At which pressure does the maximum atomic spin moment of MnGa2SiO6 (P-6m2) come to 3.79 μB, within 0.01 μB? This is answered with PBEsol in SIESTA 5.4.2. Values can be obtained at 0, 3, 6 and 9 GPa, but not in between.

The first setting is 0 GPa. It gives 3.92 μB.

Too high a result at the end of the range leaves only one direction open. The first run gave such a result. The next run therefore uses 3 GPa. It yields 3.84 μB.

A linear estimate from the last two runs puts the target near 4.9 GPa. The closest available setting is 6 GPa, which gives 3.79 μB.

This is within the tolerance. The search ends here.

The table below lists all runs in the order in which they were made.

```
pressure (GPa)  max. spin moment of an atom (μB)
0                                           3.92
3                                           3.84
6                                           3.79
```